I searched for the biaxial strain in the (010) plane at which the calculated band gap of ZnCd2C3N6 (C2/m) equals 2.11 eV within 0.01 eV. All runs used LDA in GPAW. All structures had first been relaxed using r2SCAN. Only a fixed set of settings could be run, namely -1, 0, +1 and +2 %.

My first calculation was made at 0 % and gave 2.08 eV.

Too low a value and no indication of direction led to a second run, at -1 %, which yielded 2.11 eV.

This is within the tolerance, so the search ended there after two runs.